### Adjusting biaxial strain in the (11-20) plane to reach a target density for KNbO3 (R3m)

Search over biaxial strain in the (11-20) plane for KNbO3 (R3m): the density should come to 4.697 g/cm³ within 0.020 g/cm³. Calculations: r2SCAN+D3(BJ), the unnamed code. Calculations can be done at -4.5, -3, -1.5 and 0 % only.

Run 1 at 0 % yields 4.649 g/cm³.

The last result is too low, and stretching a crystal usually lowers its density. The next run therefore uses −1.5 % and gives 4.738 g/cm³.

The target of 4.697 g/cm³ falls between the results of two adjacent settings, −1.5 % and 0 %. Both miss the tolerance, so the search stops without a match. The best available is −1.5 % at 4.738 g/cm³. A linear estimate places the target at about −0.8 %.